Aim: the pressure that brings the heat capacity at 300 K of NaAlSi (P4/nmm) to 22.4 J/(K·mol of atoms), within 0.1 J/(K·mol of atoms). Method: PET-OMAD-S in UPET. The protocol allows runs at 0, 2, 4 and 6 GPa and at no other settings.

I start at 0 GPa. The result is 23.3 J/(K·mol of atoms). The first run, at the extreme end of the available settings, gave a result that was too high, so only the settings on one side of it remain. I continue with 4 GPa, which gives 22.7 J/(K·mol of atoms). The linear estimate from the last two runs is about 6.0 GPa. The closest setting is 6 GPa. It gives 22.4 J/(K·mol of atoms). That meets the target of 22.4 J/(K·mol of atoms) within the tolerance, and the search ends after three runs.

The following table records each of the runs above, in the order in which they were made.

```
pressure (GPa)  isobaric heat capacity at 300 K (J/(K·mol of atoms))
0                                                               23.3
4                                                               22.7
6                                                               22.4
```